Adjusting the biaxial strain in the (0001) plane to reach a required phonon-limited hole mobility at 300 K in the strained plane of NaYSe2 (R-3m)

The aim is to find the biaxial strain in the (0001) plane that brings the phonon-limited hole mobility at 300 K in the strained plane of NaYSe2 (R-3m) to 48.2 cm²/(V s), with a tolerance of 0.5 cm²/(V s). Runs were done with PBEsol in Quantum ESPRESSO 7.5. For the mobility, the bands were fitted to HSE06 in VASP, and the electron–phonon couplings come from a GGA in Quantum ESPRESSO. Calculations can be carried out at -2.4, -1.6, -0.8 and 0 % only.

Starting at -2.4 %, the result is 53.9 cm²/(V s). The first run was made at an extreme of the available settings, and its result was too high. Only settings on one side therefore remain, so -1.6 % was tried next. This gave 51.4 cm²/(V s).

The linear estimate based on the last two points is about -0.58 %. Since -0.8 % is the nearest setting that can be used, it was run next and yields 48.3 cm²/(V s). This falls within the tolerance, so the search is complete after three runs.

All runs described above are listed below in the order in which they were carried out.

```
strain (%),phonon-limited hole mobility at 300 K in the strained plane (cm²/(V s))
-2.4,53.9
-1.6,51.4
-0.8,48.3
```